At which biaxial strain in the (001) plane does ZrN (rock salt) reach a density of 7.120 g/cm³, within 0.010 g/cm³? I worked this out with PBE calculations in VASP. Runs are possible at -0.75, 0, +0.75 and +1.5 % and at no setting in between.

Starting at 0 %, the calculation gave 7.197 g/cm³.

With the current value too high, and given that stretching a crystal usually lowers its density, the sensible next step was +0.75 %. It produced 7.114 g/cm³. With that, the target of 7.120 g/cm³ is met within the tolerance, and the search is done.